Goal: find the pressure at which GeSb2Se4 (I-4m2) has a volume per atom of 25.79 Å³, give or take 0.04 Å³. Method: PET-MAD-S 1.6 in UPET 0.3.1. The settings we could run are 0, 0.5, 1 and 1.5 GPa. Nothing in between was computed.

The first calculation, at 0 GPa, gives 26.28 Å³. The value so far is too high. Since pressure lowers the volume per atom, the next run goes to 1 GPa, which gives 25.79 Å³. This one is inside the tolerance, and the search ends with two runs.